For 9 crystals that contain titanium, the aim is to find one with a formation energy of -2.3481 eV/atom (tolerance 0.0900 eV/atom). The formation energy was obtained one candidate at a time, using PBEsol in VASP. Earlier calculations provide mean nearest-neighbour distance for all candidates, as summarised below.

| candidate | structure | mean nearest-neighbour distance (Å) |
|---|---|---|
| Ti3AlCu4 | Im-3m | 2.61 |
| TiGeO4 | F-43m | 1.75 |
| Ti7PdSi8 | Pm | 2.46 |
| TiTaMo2 | Cmm2 | 2.68 |
| Ti2TaNbO8 | Immm | 1.99 |
| Sr2TiBr2N2 | I4/mmm | 2.43 |
| TiVSi2 | Immm | 2.52 |
| ZrTiCr2N4 | P2/m | 2.08 |
| TiIr | Pmma | 2.65 |

For crystals that contain titanium, earlier results show that a larger mean nearest-neighbour distance mostly goes with a higher formation energy. This was used to guide the choice.

For ZrTiCr2N4, taken as the first candidate, -1.2362 eV/atom is obtained.

Too high a value is obtained, so the search moves to a smaller mean nearest-neighbour distance. TiGeO4, at 1.75 Å, gives -2.3662 eV/atom.

This is therefore the crystal that was being looked for, with the target of -2.3481 eV/atom met within tolerance.